## Volume per atom of WS3 (P4/ncc) as a function of pressure

At which pressure does the volume per atom of WS3 (P4/ncc) come to 22.0 Å³? The answer is found by calculations with PBEsol in Quantum ESPRESSO. A deviation of up to 0.2 Å³ is accepted. The available settings are limited to 0, 1.5, 3 and 6 GPa.

The first run is at 0 GPa. It gives 24.0 Å³. The value so far is too high. Since pressure lowers the volume per atom, the next setting is taken from the side this points to. That setting is 3 GPa. It gives 20.7 Å³. The linear estimate through the two latest points is 1.8 GPa. Rounded to an available setting, this is 1.5 GPa. The calculation there gives 22.1 Å³. This meets the tolerance. The workflow ends the search.